### GaAs (zinc blende): finding the biaxial strain in the (110) plane that gives a chosen mean nearest-neighbour distance

I looked for the biaxial strain in the (110) plane at which GaAs (zinc blende) has a mean nearest-neighbour distance of 2.4403 Å, allowing 0.0030 Å either way, and used PBEsol in VASP for every run. The available settings are -1, 0, +1 and +2 %. No runs are possible between or beyond these values.

I started at 0 %, which gave 2.4512 Å. The value so far is too high. Since stretching a crystal usually moves its atoms apart, I moved to -1 %, which gave 2.4342 Å. This search ended without a match. -1 % and 0 % are next to each other among the available settings, and their results enclose 2.4403 Å, yet both fall outside the tolerance. I record -1 % as the closest, with 2.4342 Å. Interpolating linearly between them puts the target at about -0.6 %.